Finding a crystal with a chosen formation energy among crystals that contain molybdenum

Which of 10 crystals that contain molybdenum has a formation energy of −0.267 eV/atom, within 0.040 eV/atom? We calculate the formation energy with PBE in CP2K, one candidate after another.

For each candidate, the volume per atom is already known from earlier calculations:

| candidate | structure | volume per atom (Å³) |
|---|---|---|
| NbMo2 | Fmmm | 16.4 |
| Ta2Mo2Si5Ge3 | Amm2 | 14.9 |
| MoSn2 | P6_222 | 20.4 |
| ZrMoN2 | P4/mmm | 11.1 |
| TaW3Mo2B2P2 | Pm | 13.3 |
| MoSb2 | Pnnm | 24.7 |
| VMoN2 | Pmm2 | 9.5 |
| NbMo3N4 | P-6m2 | 10.4 |
| Ti2NiMo3 | Cm | 15.3 |
| ZrNbMo2N4 | Cmmm | 10.9 |

For crystals that contain molybdenum, earlier results link a larger volume per atom to a mostly higher formation energy, and the search relies on this link. The first candidate is ZrMoN2, and its formation energy comes out as −0.964 eV/atom. Since the result is too low, the next candidate has a larger volume per atom. We choose MoSn2 (20.4 Å³) and obtain 0.319 eV/atom. Drawing a straight line through the two latest results, we expect the target at a volume per atom of about 16.2 Å³. We take NbMo2, at 16.4 Å³ the closest left, and obtain −0.074 eV/atom. From a linear estimate through the last two results, the target lies at a volume per atom of about 14.4 Å³. The closest remaining crystal, Ta2Mo2Si5Ge3 (14.9 Å³), gives −0.271 eV/atom. This crystal meets the target of −0.267 eV/atom, and the search stops.